The aim is the share of Zn replaced by Mg at which ZnSe (zinc blende) has a volume per atom of 24.246 Å³, to within 0.200 Å³. Calculations use PBE in Quantum ESPRESSO. Only the settings 0, 25, 50, 75 and 100 % are available for calculation, and no values in between can be run.

Starting at 50 %, the result is 25.181 Å³. Since the result is too high and a single run says nothing about direction, 100 % is tried next. The result is 26.928 Å³. A linear estimate puts the target at roughly 23 %, so the next run is at 25 %, the closest setting. It gives 24.338 Å³. Since the result is within the tolerance, the search ends.

The table below lists every run described above, in the order in which they were made.

\begin{tabular}{lr}
\hline
share replaced (\%) & volume per atom (Å³) \\
\hline
50 & 25.181 \\
100 & 26.928 \\
25 & 24.338 \\
\hline
\end{tabular}